Search over the biaxial strain in the (001) plane for a specified volume per atom in HfSnPb2O6 (Pmm2)

This workflow searches for the biaxial strain in the (001) plane that brings the volume per atom of HfSnPb2O6 (Pmm2) to 15.1 Å³ (tolerance 0.1 Å³). Each run is a CHGNet 0.3.0 calculation in the chgnet package. Runs are possible at 0, +1.2, +2.4 and +3.6 % and at no other setting.

Starting at +2.4 % gives a value of 14.8 Å³.

At this point the result is too low. It is known that stretching a crystal usually gives it more volume, so the search moves to +3.6 %, obtaining 15.1 Å³.

The result is close enough to 15.1 Å³, and the search stops here after two runs.